The goal is to find, among 13 films that contain cerium, a crystal with a net spin moment per atom of 0.15 μB. A deviation of 0.02 μB is accepted. The net spin moment per atom of each candidate is computed separately with PBEsol in VASP.

The table below gives the mean nearest-neighbour distance of each candidate, taken from earlier calculations.

| candidate | crystal structure | film | mean nearest-neighbour distance (Å) |
|---|---|---|---|
| CeAlSi(110) | I4_1md | 4.4 Å | 2.6120 |
| La3Ce2(0001) | – | 15 Å, Ce at the surface | 3.4789 |
| CeZnSbO(100) | P4/nmm | 8.2 Å | 2.4171 |
| CeFeSi(100) | P4/nmm | 6.0 Å | 2.4234 |
| CeNi2Ge2(100) | I4/mmm | 4.1 Å | 2.3814 |
| CeBiS2O(100) | P4/nmm | 6.0 Å | 2.5347 |
| CeCuSb2(100) | P4/nmm | 4.3 Å | 2.7588 |
| Ce2BiO2(101) | I4/mmm | 7.6 Å | 2.4248 |
| Ce2TeN(001) | – | 12 Å, N at the surface | 2.5185 |
| Ce2TeS(001) | – | 12 Å, S at the surface | 2.9240 |
| Ce2SO2(0001) | – | 12 Å, S at the surface | 2.4833 |
| CeNi2B2C(100) | I4/mmm | 5.4 Å | 1.8284 |
| CeNi2As2(100) | I4/mmm | 8.0 Å | 2.4222 |

For films that contain cerium, earlier results link the mean nearest-neighbour distance and the net spin moment per atom. Where the mean nearest-neighbour distance is larger, the net spin moment per atom is mostly larger. This guides the selection.

The search begins with CeNi2B2C(100), which gives a net spin moment per atom of 0.11 μB. The target is higher than this result. A candidate with a larger mean nearest-neighbour distance is therefore chosen. CeNi2Ge2(100), at 2.3814 Å, gives 0.15 μB. This is the crystal that was looked for. No further candidates need to be checked.